The aim was to find which of 11 films that contain chlorine had a surface energy of 0.383 J/m², within 0.020 J/m². The surface energy was calculated for one candidate at a time with MACE-MPA-0+D3(BJ) in MACE. The table below lists the mean nearest-neighbour distance of each candidate, taken from earlier calculations.

<table>
<tr><th>candidate</th><th>crystal structure</th><th>film</th><th>mean nearest-neighbour distance (Å)</th></tr>
<tr><td>CsLi2Cl3(110)</td><td>Cmcm</td><td>7.3 Å</td><td>2.5015</td></tr>
<tr><td>Na5Br2Cl3(100)</td><td>C2/m</td><td>4.5 Å</td><td>2.7022</td></tr>
<tr><td>Bi4PClO4(010)</td><td>C2/m</td><td>5.7 Å</td><td>2.3273</td></tr>
<tr><td>AgCl(001)</td><td>rock salt</td><td>8.2 Å</td><td>2.7485</td></tr>
<tr><td>KCl(001)</td><td>rock salt</td><td>9.4 Å</td><td>3.1393</td></tr>
<tr><td>CaCl2(010)</td><td>Pnnm</td><td>12.8 Å</td><td>2.6919</td></tr>
<tr><td>CdBiS2Cl(001)</td><td>Pnma</td><td>6.3 Å</td><td>2.5840</td></tr>
<tr><td>Zn2NCl(010)</td><td>Pna2_1</td><td>7.3 Å</td><td>1.9956</td></tr>
<tr><td>CsTlICl(110)</td><td>P4mm</td><td>13.7 Å</td><td>3.1818</td></tr>
<tr><td>CsNiCl3(11-20)</td><td>P6_3/mmc</td><td>7.1 Å</td><td>2.5795</td></tr>
<tr><td>SrCaPCl(110)</td><td>P4/mmm</td><td>6.1 Å</td><td>2.8744</td></tr>
</table>

For films that contain chlorine, a larger mean nearest-neighbour distance had mostly gone with a lower surface energy in earlier results, and this was used to decide which candidate to try. The first candidate was Na5Br2Cl3(100), with a surface energy of 0.344 J/m². This was too low, so a crystal with a smaller mean nearest-neighbour distance came next: CdBiS2Cl(001), whose mean nearest-neighbour distance was 2.5840 Å. It gave 0.624 J/m². A straight line through the last two results put the target at a mean nearest-neighbour distance of about 2.6857 Å. Of the candidates left, CaCl2(010) came nearest, at 2.6919 Å, and gave 0.394 J/m². The search closed with CaCl2(010), whose value of 0.394 J/m² met the target of 0.383 J/m².